We want to find the biaxial strain in the plane normal to [001] at which the shortest interatomic distance of PbO (P4/nmm) comes to 2.313 Å, to within 0.001 Å, using PBE+D3(BJ) calculations in the unnamed code. Only the settings -3, -2.4, -1.8, -1.2, -0.6 and 0 % are available for runs.

The search begins at −1.8 %, with a result of 2.324 Å.

Our current value was too high. Physics helps here: stretching a crystal usually moves its atoms apart. That fixes the side of the next setting, −2.4 %, and the run there gave 2.319 Å.

From a linear estimate through the last two points, the target lies near −3.12 %. We ran the closest available setting, −3 %, and obtained 2.313 Å.

The value is within the tolerance, and we stopped the search at this point, after three runs in total.